### Screening crystals of space group C2/m that contain bismuth for a target bulk modulus

Among 13 crystals of space group C2/m that contain bismuth, one with a bulk modulus of 27.1 GPa, within 0.9 GPa, is sought. The bulk modulus is obtained with PET-MAD-S 1.6 in UPET 0.3.1, one candidate per run. Earlier calculations provide the mean nearest-neighbour distance of all candidates. They are collected in the table below.

| candidate | mean nearest-neighbour distance (Å) |
|---|---|
| GeSnBi2Sb2Te8 | 3.0227 |
| In2BiSbTe4 | 3.1665 |
| Cs2BiSbTe4 | 3.3129 |
| Tl2BiSbTe4 | 3.1912 |
| Li3Al2Bi2 | 2.8094 |
| Li3Zn2Bi2 | 2.7218 |
| Cs4LiAgBi2 | 3.3451 |
| K2BiSbTe4 | 3.2321 |
| Cd2Bi2O7 | 2.0527 |
| Li2LuBiS4 | 2.6902 |
| Na4AuBiS4 | 2.6691 |
| Ca4NbBiS8 | 2.5712 |
| SnBiSbTe4 | 3.0418 |

The candidates are crystals of space group C2/m that contain bismuth. For such crystals of space group C2/m that contain bismuth, earlier results link a larger mean nearest-neighbour distance with a lower bulk modulus in most cases. The choice relies on this link. GeSnBi2Sb2Te8 is calculated first and gives 43.0 GPa. Since the value is above the target, a crystal with a larger mean nearest-neighbour distance is chosen next. This is Cs4LiAgBi2 (3.3451 Å), which gives 12.1 GPa. Joining the two most recent results by a straight line indicates a mean nearest-neighbour distance of about 3.1886 Å. Among those left, Tl2BiSbTe4 (3.1912 Å) lies nearest and gives 27.9 GPa. This crystal is the one that was looked for, and the search ends here.